## Ti5MoN6 (C2/m): the strain along [001] under uniaxial stress that gives a chosen volume per atom

This search looks for the strain along [001] under uniaxial stress that gives Ti5MoN6 (C2/m) a volume per atom of 9.539 Å³, within 0.007 Å³. All runs use PET-MAD-S 1.6 in UPET 0.3.1. The choice is limited to -3.6, -2.4, -1.2 and 0 %. Runs at other settings are not possible.

First setting −2.4 %. The value comes out as 9.491 Å³.
Stretching a crystal usually gives it more volume. The value so far is too low. So 0 % is tried next. It gives 9.580 Å³.
The last two points on a straight line give about −1.1 % for the target. The run goes to −1.2 %, the nearest option, and gives 9.538 Å³.
This lies within the tolerance. The search ends.